Search over pressure for a chosen mean nearest-neighbour distance in Sc2ZnSi (P4/mmm)

For Sc2ZnSi (P4/mmm), the pressure giving a mean nearest-neighbour distance of 2.7910 Å within 0.0030 Å is sought by calculation (PBEsol, GPAW 26.7.0). Runs can be set up at 0, 1.5, 3, 4.5 and 6 GPa. Intermediate settings are not possible.

First run at 0 GPa: 2.8310 Å. The value is too high. Pressure usually brings the atoms closer together, so the search moves to 3 GPa, which gives 2.8021 Å. The last two runs, joined by a straight line, put the target near 4.2 GPa. At 4.5 GPa, the nearest setting, the result is 2.7889 Å. The target was 2.7910 Å, and this result is within tolerance. Done.